# Candidates from films with (110) faces for a given electron affinity

Goal: among 9 films with (110) faces, find one with an electron affinity of 1.4 eV (tolerance 0.1 eV). Each candidate is calculated separately in GPAW at the PBE level. From previous calculations, the band gap of each candidate is listed below.

```
candidate    crystal structure                     film  band gap (eV)
Na2Te(110)        antifluorite                   12.9 Å          1.967
ZrSiO4(110)           I4_1/amd                    7.1 Å          4.092
CdTe(110)          zinc blende                    9.4 Å          1.379
LiI(110)             rock salt                    4.3 Å          3.930
CuBr(110)          zinc blende                    6.1 Å          1.157
BAs(110)           zinc blende                   20.4 Å          0.310
YPbPSe(110)             P4/mmm                    5.9 Å          0.470
BaCl2(110)                   –  10 Å, Ba at the surface          4.792
ZnS(110)           zinc blende                   15.4 Å          2.224
```

Earlier results for films with (110) faces show that those with a larger band gap mostly have a smaller electron affinity. This guides the choice.

For CuBr(110), taken first, the electron affinity is 4.0 eV. Since the value is too high, a crystal with a larger band gap is chosen next. This is BaCl2(110), with 4.792 eV, and it gives 1.4 eV. This crystal fits the target, and the search ends after two runs.